Finding the strain along [010] under uniaxial stress that gives TiSi (Pnma) its target mean nearest-neighbour distance

We want the strain along [010] under uniaxial stress at which the mean nearest-neighbour distance of TiSi (Pnma) comes to 2.4960 Å, give or take 0.0008 Å, and we are finding it with PET-OMat-S in UPET. Only -1.6, -0.8, 0, +0.8 and +1.6 % are open to us as settings for the runs.

At 0 %, the starting point, the result is 2.4872 Å.

Our current value is too low, and stretching a crystal usually moves its atoms apart. That tells us which side to search, so the next setting was +1.6 %, giving 2.4957 Å. We are now within the tolerance of the target, so no further runs are needed. In total the search took two runs.